Target: a band gap of 2.719 eV for GaIn3N4 (Pm), within 0.100 eV. The share of In replaced by Al is varied. Runs use revPBE+D3(BJ) in GPAW. The calculations use structures relaxed beforehand with PBEsol. Runs are available only at 33.3, 50, 83.3 and 100 %.

At 100 %, the first run gives 3.616 eV. Since the first value was too high and came from an end setting, the search can only move one way. It moves to 50 %, which gives 1.375 eV. The last two runs, joined by a straight line, point to about 80 %. The closest available setting is 83.3 %, which gives 2.783 eV. That is close enough to 2.719 eV. Search done after three runs.